Screening crystals that contain oxygen for a target refractive index

Among 17 crystals that contain oxygen, the search is for one with a refractive index of 1.869 within 0.030, using PBEsol calculations in VASP, one candidate at a time. Earlier calculations give the minimum direct gap of each candidate, as listed below.

```
candidate,structure,minimum direct gap (eV)
LaCuSeO,P4/nmm,1.4
LiLaTi2O6,I-42m,2.1
NaClO4,P4_2/nmc,5.1
ZrHf2SnO8,I-42m,3.8
NbInO4,P2/c,3.4
La2ScAlO6,R-3,4.4
CaTa2O6,P-31m,4.2
AgBO2,I-42d,1.6
CaO2,I4/mmm,3.0
SrHfO3,R-3c,4.1
KHgAs3O6,R3,1.7
CsAgO,Cmcm,1.4
In3BiO6,R3,2.3
ScAlO3,C2/m,4.4
Sc2SO2,P6_3/mmc,2.7
CaPbO2,Pmma,1.3
SiO2,Pbcn,5.6
```

Guiding the choice is a trend seen in earlier results for crystals that contain oxygen, where a larger minimum direct gap mostly goes with a lower refractive index. The search opens with AgBO2, which gives 2.198. This is too high, so a crystal with a larger minimum direct gap is next: CaO2, with 3.0 eV. It gives 1.870. Thus the crystal being looked for is found after two runs.